Goal: a Debye temperature of 474.67 K, within 5.00 K, among 12 crystals that contain nickel. Method: PBEsol in VASP 6.6.1, applied to one candidate after another.

For each candidate, the mean atomic mass is already known:

```
candidate       structure  mean atomic mass (u)
NiAs            NiAs type                 66.81
CoNiPd2              Pmm2                 82.62
Al2Ni               P-3m1                 37.55
In2Ni6C             Fm-3m                 65.98
TiNiSb       half-Heusler                 76.11
CoNiPd               I4mm                 74.68
Al3NiPtIr            P4mm                 87.82
Co2NiAg            P4/mmm                 71.11
NiPd              WC type                 82.56
ZrHf3Ni4Sn4         P-43m                111.36
Ta2Ni              I4/mcm                140.20
MgNi2O3             P-3m1                 31.61
```

We know something from earlier results. In crystals that contain nickel, the Debye temperature is mostly lower when the mean atomic mass is higher. The search uses this. The search begins with Ta2Ni, which gives 322.88 K. We are below the target. We pick a crystal with a lower mean atomic mass. That is Al3NiPtIr, with 87.82 u, and it gives 370.32 K. The last result is too low. So the next candidate has a lower mean atomic mass: In2Ni6C, at 65.98 u. It gives 358.72 K. The result for In2Ni6C moved away from the target, against the rule of thumb. So the mean atomic mass is not all that counts. The search continues. We are below the target. We pick a crystal with a lower mean atomic mass. That is MgNi2O3, with 31.61 u, and it gives 642.82 K. The result is too high. Al2Ni has a higher mean atomic mass, namely 37.55 u. It comes out at 475.34 K. The target was 474.67 K. This crystal meets it, so the search stops here.